### Tuning the density of SiGe (P3m1) by pressure

Here we look for the pressure at which the density of SiGe (P3m1) equals 3.97 g/cm³, within 0.01 g/cm³, based on Tersoff calculations in LAMMPS. Runs are available only at the following settings: 0, 1, 2, 3 and 4 GPa.

The first calculation is done at 3 GPa and comes out at 4.06 g/cm³. At this point the value is too high. We know that pressure raises the density. Following that, the next choice is 1 GPa, and the result is 3.97 g/cm³. The result lies within the tolerance, and the search is finished.